At what strain along [0001] under uniaxial stress does the minimum direct gap of InAlSb2 (R3m) reach 0.291 eV within 0.010 eV? Runs with PBE in Quantum ESPRESSO settle this. Calculations are available only at -3, -2, -1 and 0 %, so the answer must be chosen from these settings.

The search begins at 0 % with a value of 0.195 eV. The opening run, at the outermost setting, returned a value that is too low. The remaining candidates all lie on one side of it, so -1 % follows, with a result of 0.266 eV. Still short of the target, the search continues in the same direction at -2 %, which yields 0.333 eV. The search ends without a match. Neighbouring settings -2 % and -1 % give results on either side of 0.291 eV, neither within the tolerance. Of the two, -1 % comes closest with 0.266 eV. Interpolating linearly between them gives about -1.4 % for the target.

The table that follows gives each run in turn, from first to last.

```
strain (%)  minimum direct gap (eV)
0                             0.195
-1                            0.266
-2                            0.333
```